This example searches among 11 crystals of the CsCl type. The goal is a transverse speed of sound of 1.714 km/s, within 0.100 km/s. Each run calculates one candidate with PBEsol in VASP 6.6.1. For every candidate we already know the mean atomic mass. The table gives it.

```
candidate	mean atomic mass (u)
AlRu	64
ScNi	52
CsI	130
AuSn	158
GaRu	85
TiBe	28
ScPt	120
RbCl	60
KI	83
HfCu	121
InRu	108
```

Earlier results for crystals of the CsCl type show that those with a higher mean atomic mass mostly have a lower transverse speed of sound. We use this to choose the next candidate.

The search begins with CsI, which gives 1.295 km/s.

The value is below the target. The next candidate should have a lower mean atomic mass. We take HfCu, whose mean atomic mass is 121 u. The result is 1.542 km/s.

A linear estimate from the last two results gives a mean atomic mass of about 115 u. Among the crystals left, ScPt is nearest, at 120 u. There we get 1.974 km/s.

After three runs, the search ends without a match for 1.714 km/s. The mean atomic mass we need lies between 120 u and 121 u. This follows from the results and the rule that guided the search. No untried candidate lies in that window. The closest value we found was 1.542 km/s, for HfCu.